Which of 11 crystals that contain rhodium has a linear thermal expansion coefficient at 300 K of 12.5 ×10⁻⁶/K, within 0.2 ×10⁻⁶/K? We calculate the linear thermal expansion coefficient at 300 K for one candidate at a time, with PET-OMAD-S in UPET.

Earlier calculations supply one number per candidate: its bulk modulus. The table gives these numbers.

| candidate | structure | bulk modulus (GPa) |
|---|---|---|
| LiGa2Rh | Heusler | 115.10 |
| RhTe | NiAs type | 134.56 |
| LuRh3B | Pm-3m | 187.37 |
| Mg4AuRh3 | Im-3m | 115.56 |
| SrRh2 | cubic Laves | 125.69 |
| NbRhIr2 | P4/mmm | 276.34 |
| YRh2 | cubic Laves | 162.24 |
| TaRh2Ir | P4/mmm | 280.87 |
| ZnRh | CsCl type | 189.51 |
| GaRh | CsCl type | 187.95 |
| GaRh | P2_13 | 176.69 |

The choice follows a trend seen in earlier results for crystals that contain rhodium. In these crystals, the linear thermal expansion coefficient at 300 K mostly falls as the bulk modulus rises. A higher bulk modulus usually means a smaller linear thermal expansion coefficient at 300 K.

LiGa2Rh comes first. It gives 16.1 ×10⁻⁶/K.

The result is above the target. We turn to a crystal with a higher bulk modulus: LuRh3B, at 187.37 GPa. Its result is 7.8 ×10⁻⁶/K.

A straight line through the last two results puts the target at a bulk modulus of about 146.45 GPa. Of the crystals left, RhTe comes closest, at 134.56 GPa. It gives 12.6 ×10⁻⁶/K.

That is close enough to 12.5 ×10⁻⁶/K. The search among the crystals ends here.